## Adjusting biaxial strain in the (001) plane to reach a target maximum zone-centre phonon frequency without LO shift in AgO (P4_2/mmc)

Calculations with PBEsol in VASP are used to find at which biaxial strain in the (001) plane the maximum zone-centre phonon frequency without LO shift of AgO (P4_2/mmc) equals 479.8 cm⁻¹, within 0.5 cm⁻¹. Calculations are available only at -0.75, 0, +0.75 and +1.5 %.

The first run, at +0.75 %, gives 473.0 cm⁻¹. As the value falls short of the target and the direction is not yet known, the next run is at 0 %. It gives 476.8 cm⁻¹. A linear estimate from the two latest runs gives about -0.59 %. Running at -0.75 %, the closest available setting, yields 479.7 cm⁻¹. The result is within the tolerance, and with that the search is complete after three runs.